**A target elastic constant C11 among crystals that contain indium**

Which of 12 crystals that contain indium has an elastic constant C11 of 117 GPa, within 7 GPa? We calculated the elastic constant C11 for one candidate at a time with PET-OMat-S+D3(BJ) in UPET 0.3.1.

The volume per atom of each candidate is already known from earlier calculations:

<table>
<tr><th>candidate</th><th>structure</th><th>volume per atom (Å³)</th></tr>
<tr><td>ScInN2</td><td>R3m</td><td>15.016</td></tr>
<tr><td>ScInSe3</td><td>P3m1</td><td>26.135</td></tr>
<tr><td>GaIn2Sb3</td><td>P3m1</td><td>32.980</td></tr>
<tr><td>GaInSe2</td><td>P6_3mc</td><td>26.959</td></tr>
<tr><td>AlGa2In3N6</td><td>P3m1</td><td>13.396</td></tr>
<tr><td>InBSbP</td><td>R3m</td><td>21.580</td></tr>
<tr><td>Al2InAs2N</td><td>I-4m2</td><td>19.031</td></tr>
<tr><td>Ga3InP4</td><td>P-4m2</td><td>21.448</td></tr>
<tr><td>ScInN2</td><td>P4/mmm</td><td>12.019</td></tr>
<tr><td>AlInSbAs</td><td>P3m1</td><td>28.579</td></tr>
<tr><td>Ga2In2TeSe3</td><td>P3m1</td><td>28.168</td></tr>
<tr><td>AlInAs2</td><td>P-4m2</td><td>25.452</td></tr>
</table>

Among earlier results for crystals that contain indium, those with a larger volume per atom mostly have a lower elastic constant C11, which guides the choice here.

First up is GaIn2Sb3: its elastic constant C11 comes out at 74 GPa. Too low. A smaller volume per atom should help, so AlInSbAs (28.579 Å³) comes next, giving 89 GPa. A linear estimate from the last two points suggests a volume per atom near 20.364 Å³. The closest remaining candidate is Ga3InP4, at 21.448 Å³, giving 141 GPa. The last two results, taken on a straight line, point to a volume per atom near 24.739 Å³. Next is AlInAs2, closest at 25.452 Å³. It gives 113 GPa. So this is the one, and the search is complete after four runs.